## Reaching a target formation energy for Ga2In3As2P3 (Cm) by varying the share of In replaced by Al

We look for the share of In replaced by Al that brings the formation energy of Ga2In3As2P3 (Cm) to -0.404 eV/atom, with a tolerance of 0.010 eV/atom. The calculations use PET-OMat-S as implemented in UPET. We can run calculations at 0, 33.3, 66.7 and 100 %, and at no other settings.

At 33.3 %, the starting point, the result is -0.337 eV/atom.

The value is above the target. One run alone cannot tell us the direction, so we try 100 % next and obtain -0.486 eV/atom.

A straight line through the last two runs reaches the target at about 63 %. The nearest available setting is 66.7 %, which gives -0.409 eV/atom.

Since this lies within the tolerance, no further runs are needed.